# Data on FeAuPd6 (P4/mmm): biaxial strain in the (110) plane and the resulting volume per atom

This section records a search for the biaxial strain in the (110) plane that brings the volume per atom of FeAuPd6 (P4/mmm) to 15.414 Å³, with a tolerance of 0.020 Å³. All runs use PBE in VASP. Calculations are available only at the following settings: 0, +0.5, +1 and +1.5 %.

The search begins at 0 %, which gives 15.296 Å³.

The next run uses +0.5 % and gives 15.381 Å³. This choice follows from the value so far being too low, since stretching a crystal usually gives it more volume.

That moved towards the target without reaching it, so the search goes further, to +1.5 %, which gives 15.561 Å³.

The target lies between the results at +0.5 % and +1.5 %, so the next run is at +1 %, between the two. It gives 15.470 Å³.

Neither +0.5 % nor +1 %, which are neighbouring settings, gives a result within the tolerance, although the target of 15.414 Å³ lies between their values. The better of the pair is +0.5 %, giving 15.381 Å³. Interpolating linearly, the target would be met at about +0.69 %.

The following table gives each of these runs in turn, in the order in which they were carried out.

| strain (%) | volume per atom (Å³) |
|---|---|
| 0 | 15.296 |
| 0.5 | 15.381 |
| 1.5 | 15.561 |
| 1 | 15.470 |